Among 11 crystals of space group P4/mmm, the aim is one with a formation energy of -1.957 eV/atom, within 0.080 eV/atom. Candidates are calculated one after another with r2SCAN in VASP 6.6.1. Previous calculations provide the mean nearest-neighbour distance for all candidates, as follows:

```
candidate   mean nearest-neighbour distance (Å)
BaNa2BrN                                  2.675
LuYMg6                                    3.254
TiMoCN                                    2.143
TiTaSi2                                   2.552
LaGaBi2Br3                                2.984
Mg3Cu2P2S                                 2.514
InAgO                                     2.280
NaTaSO2                                   2.229
ZrHfN2                                    2.274
GeSnTe2                                   3.091
HgPtTeSe                                  2.807
```

Earlier results for crystals of space group P4/mmm point to a rule that holds for most of them: a larger mean nearest-neighbour distance goes with a higher formation energy. The candidates were picked on that basis.

1. For NaTaSO2, the first candidate, the result is -2.287 eV/atom.
2. Since the value is too low, the next choice is InAgO, whose mean nearest-neighbour distance is larger at 2.280 Å. The result is -0.338 eV/atom.
3. Above the target. ZrHfN2 has a smaller mean nearest-neighbour distance, 2.274 Å, and gives -1.982 eV/atom.

This crystal is the one being sought, so the search ends after three runs.